## Finding the pressure that sets the Fermi velocity of Li (bcc)

At which pressure does the Fermi velocity of Li (bcc) reach 8.35 ×10⁵ m/s, within 0.01 ×10⁵ m/s? Calculations with PBE in SIESTA 5.4.2 answer this. Only the values 0, 1, 2 and 4 GPa can be sampled in the calculations.

The first run, at 0 GPa, gives 8.42 ×10⁵ m/s. Run one used the outermost setting, and the value came out too high. The remaining settings are all on one side. The search moved to 2 GPa. This run gave 8.35 ×10⁵ m/s. This value is close enough to the target. The search is complete after two runs.